Searching crystals of four elements for a wanted Debye temperature

Our task is to find, among 11 crystals of four elements, a crystal whose Debye temperature is 323.86 K, within 6.00 K. We use Stillinger-Weber in LAMMPS and calculate one candidate after another.

Here is the volume per atom for each candidate, as found in earlier calculations:

```
candidate	structure	volume per atom (Å³)
Zn3CdTe3Se	Pmm2	28.180
Zn2Hg2Te3S	Pmm2	28.455
CdHgSeS	Pmm2	26.405
Hg5TeSeS3	R3m	27.168
Zn2CdHgS4	Cm	22.240
Zn3CdSe2S2	Pm	22.527
Zn3CdHgTe5	Cc	30.446
Zn4Hg4Te5S3	P3m1	27.121
Hg4TeSeS2	Pmm2	27.795
Zn4TeSeS2	P-42m	22.845
ZnCd3Te3S	Amm2	29.903
```

Earlier results for crystals of four elements show that those with a larger volume per atom mostly have a lower Debye temperature. We use this to guide our choice.

We begin with Zn3CdTe3Se, and the result is 220.96 K.

Too low. So we look for a smaller volume per atom and choose Zn3CdSe2S2, at 22.527 Å³. Its result is 323.46 K.

So this is the crystal we were looking for, and the search stops here after two runs.